## Thickness of a film with (001) faces needed for a chosen mean nearest-neighbour distance in TiN (rock salt)

This entry tracks a search for the thickness of a film with (001) faces that brings the mean nearest-neighbour distance of TiN (rock salt) to 2.0750 Å, within 0.0004 Å, using MEAM calculations in LAMMPS. Calculations are available only at the following settings: 6.3, 8.4, 10.5 and 12.6 Å.

The search begins at 8.4 Å, which gives 2.0762 Å. The value is above the target. With only one point the direction is not yet known, so we tried 12.6 Å next and got 2.0891 Å. The last step went the wrong way, so the next run is at 6.3 Å, on the other side. It gives 2.0752 Å. This is within the tolerance of the target, so the search stops here after three runs.